Matching a wanted minimum direct gap within a set of crystals of space group Pmm2

To find a crystal with a minimum direct gap of 2.318 eV, within 0.070 eV, among 12 crystals of space group Pmm2, we calculate the minimum direct gap of the candidates one by one, with PBEsol in Quantum ESPRESSO. The table below gives the formation energy of the candidates, as found in earlier calculations.

| candidate | formation energy (eV/atom) |
|---|---|
| MgCdTeSe | -0.722 |
| Cs2Pb2I3Br3 | -1.287 |
| Ta2O5 | -2.861 |
| Al2In4AsP5 | -0.307 |
| Cd4Te3Se | -0.407 |
| Cd6Te2SeS3 | -0.502 |
| LiHf2InO6 | -2.653 |
| Zn6Te2SeS3 | -0.606 |
| ZrTi2Pb3O9 | -2.444 |
| AlGa5As3P3 | -0.369 |
| AlGa3SbAs3 | -0.270 |
| K2TaNbO6 | -2.683 |

In earlier results for crystals of space group Pmm2, the formation energy and the minimum direct gap mostly move in opposite directions: a higher formation energy tends to come with a smaller minimum direct gap. This informs which candidate we take.

1. First we calculate Cd4Te3Se and obtain 0.443 eV.
2. Since the value is too low, we pick a candidate with a lower formation energy. That is Ta2O5, at -2.861 eV/atom, which yields 2.657 eV.
3. If we draw a straight line through the last two results, the target falls at a formation energy of roughly -2.485 eV/atom. The closest candidate left is ZrTi2Pb3O9, at -2.444 eV/atom, which yields 2.291 eV.

This crystal satisfies the requirement, and we can stop after three runs.